Finding the strain along [111] under uniaxial stress that gives BeTe (zinc blende) a chosen uniaxial stress

For BeTe (zinc blende), the uniaxial stress should reach -1.65 GPa, within 0.20 GPa. The strain along [111] under uniaxial stress needed is found with PBEsol in VASP. Calculations are available only at -2, -1, +1 and +2 %.

The first run, at +2 %, gives 2.29 GPa. So far the result is too high, and more stretching needs more tensile stress. The search therefore continues with -1 %, giving -1.20 GPa. Right direction, not far enough: the next run, at -2 %, gives -2.42 GPa. No setting meets the target of -1.65 GPa. It lies between the results for -2 % and -1 %, and the closer of these is -1 % with -1.20 GPa. Linear interpolation places the target near -1.4 %.